Share of Be replaced by Mg as a means of adjusting the band gap of BeTe (zinc blende)

Calculations with r2SCAN in VASP were used to find the share of Be replaced by Mg at which BeTe (zinc blende) has a band gap of 2.34 eV, within 0.04 eV. No setting other than 0, 25, 75 and 100 % is accessible to the calculations.

We started at 25 % and obtained 2.52 eV.

The value was too high, but one run cannot show the direction. We therefore ran a second calculation at 0 % and obtained 2.37 eV. This meets the tolerance. In total, the search required two runs.